Search over biaxial strain in its plane for a set minimum direct gap in MoS2 (single layer)

This entry looks for the biaxial strain in its plane at which MoS2 (single layer) has a minimum direct gap of 1.992 eV, within 0.020 eV. The runs use HSE06@PBE in GPAW 26.7.0. The crystal structures had been relaxed with r2SCAN before these calculations. Calculations can be run at -1.2, 0, +1.2 and +2.4 % and at no other settings.

The search starts at 0 %. The result there is 2.155 eV.

Too high. A single run cannot show the direction, so -1.2 % is tried next. It gives 2.323 eV.

A linear estimate from the last two runs puts the target near +1.2 %. The run is made at +1.2 %, the closest available setting. The result is 2.000 eV.

That is within the allowed distance from 1.992 eV. The search is complete.